Calculations with EAM in LAMMPS 22 Jul 2025 were run on 12 crystals of space group I-4m2, one at a time, to find one whose elastic constant C44 reached 50.9 GPa within 2.0 GPa.

The volume per atom of each candidate was already known from earlier calculations:

```
candidate,volume per atom (Å³)
AlCuAu2,15.689
FeCoNi2,11.141
CoNiPt2,12.766
NiCu2Ag,13.318
AlCuPt2,13.966
Ni2AuPd,13.613
CoCuPt2,12.847
FeCoPt2,12.829
CoNiCuMo,12.298
AlCu2Pt,13.147
CoNiCu2,11.376
Ni2PdPt,12.781
```

Earlier results for crystals of space group I-4m2 showed that those with a larger volume per atom mostly had a lower elastic constant C44. This guided the choice of candidates.

1. Run 1 was on CoNiCuMo. The elastic constant C44 came to 73.0 GPa.
2. Too high, so a crystal with a larger volume per atom was taken next: Ni2AuPd (volume per atom 13.613 Å³). It gave 57.3 GPa.
3. Fitting a straight line to the last two results pointed to a volume per atom of about 14.149 Å³. Next was AlCuPt2, with 13.966 Å³, the nearest available. Result: 82.9 GPa.
4. AlCuPt2 went the wrong way, against the rule of thumb. The volume per atom evidently did not decide the result alone. Continued. Result too high. Moved to a larger volume per atom with AlCuAu2 (15.689 Å³): 51.8 GPa.

Its result lay within the tolerance, so this was the crystal looked for. The search ended after four runs.